## Tuning the volume per atom of Nb3Rh (Pm-3n) by biaxial strain in the (001) plane

The aim was to find the biaxial strain in the (001) plane at which the volume per atom of Nb3Rh (Pm-3n) reached 16.785 Å³, within 0.030 Å³. This was done with PET-OMAD-S calculations in UPET. Only the settings -1.6, -0.8, 0, +0.8 and +1.6 % were available for the runs.

The first run, at 0 %, gave 16.681 Å³.
The value so far was too low. Since stretching a crystal usually gives it more volume, the next run used +1.6 %, which gave 17.027 Å³.
Drawing a straight line through the last two results placed the target near +0.48 %. The closest setting available was +0.8 %, and it gave 16.854 Å³.
Although the target of 16.785 Å³ fell between the results for the neighbouring settings 0 % and +0.8 %, both missed it by more than the tolerance. The best of them was +0.8 %, which gave 16.854 Å³. A linear estimate put the target at about +0.48 %.